The aim is to find, among 13 crystals that contain cadmium, one with a band gap of 1.66 eV within 0.10 eV. Candidates are calculated one by one using B1WC in VASP 6.6.1. The geometries used here were obtained from an earlier relaxation with HSE06.

Each candidate's mean atomic mass has already been determined and is shown in the following table.

```
candidate,mean atomic mass (u)
HfCdO3 (R-3),67.8
MgCd2S3 (Immm),57.6
CdPbO3 (R-3),73.5
CdHg2C3N6 (C2/m),52.8
AlCdAsS (R3m),61.6
AlGaCd2As2S2 (Pm),66.9
Al3GaCd4As4S4 (R3m),64.3
Cd2SnO4 (Pbam),58.2
CdSnO3 (R-3),55.8
CdCN2 (R-3m),38.1
CdSiO3 (R-3),37.7
GaCdAsS (R3m),72.3
Cd2HgC3N6 (C2/m),45.5
```

The choice of candidate is guided by earlier results for crystals that contain cadmium: in these, the mean atomic mass and band gap mostly move in opposite directions, so a higher mean atomic mass points to a smaller band gap.

The search starts with Cd2HgC3N6. Its band gap comes out at 2.46 eV. Too high. The next choice is CdHg2C3N6, whose mean atomic mass of 52.8 u is higher, and it yields 2.08 eV. The last two results, joined by a straight line, indicate a mean atomic mass of around 60.9 u. The closest candidate still available is AlCdAsS (61.6 u). Its result is 2.08 eV. Since the value is too high, AlGaCd2As2S2 is tried next because of its higher mean atomic mass of 66.9 u. Its result is 1.72 eV. That matches the target within the tolerance, and the search stops.